Dependence of the mean nearest-neighbour distance of InP (wurtzite) on share of P replaced by As

Calculations with PET-OMat-S in UPET 0.3.1 are used to find the share of P replaced by As at which InP (wurtzite) attains a mean nearest-neighbour distance of 2.579 Å, to within 0.005 Å. Calculations are available only at the settings 0, 25, 50, 75 and 100 %.

Starting at 75 %, the calculation returns 2.635 Å. The result lies above the target. Since one run alone does not indicate the direction, a second run follows at 50 %, giving 2.610 Å. By a linear estimate through the last two points, the target lies at about 19 %. The next run therefore uses 25 % and gives 2.593 Å. A straight line through the last two runs reaches the target at about 4 %. The nearest available setting is 0 %, which gives 2.578 Å. The target of 2.579 Å is thereby met within the tolerance, and the search ends after four runs.